This memo tracks a search over 10 crystals that contain caesium. Target formation energy: -2.38 eV/atom, within 0.06 eV/atom. Runs use LDA in GPAW, one crystal at a time.

Earlier runs already give the volume per atom for all candidates. See the table.

```
candidate        structure  volume per atom (Å³)
Cs4BaNa7             P-3m1                50.820
CsPbBr2Cl           P4/mmm                36.901
CsAlS2               Fd-3m                31.380
Cs2Cd2Br3Cl3          R-3m                28.946
CsKO          half-Heusler                23.789
Cs2TlNiF6            Fm-3m                16.494
Cs2Pb2Br3Cl3            Cm                36.155
CsBa2             P6_3/mmc                67.463
Cs2Cd2I3Br3           R-3m                35.053
CsTlCl3              Fm-3m                31.288
```

For crystals that contain caesium, earlier results show a trend: those with a larger volume per atom mostly have a higher formation energy. The search uses this.

The first run is on Cs4BaNa7. It gives 0.02 eV/atom.

Too high, so we look for a smaller volume per atom. Cs2TlNiF6 has 16.494 Å³. It gives -2.36 eV/atom.

This crystal fits the target -2.38 eV/atom. The search ends here, after two runs.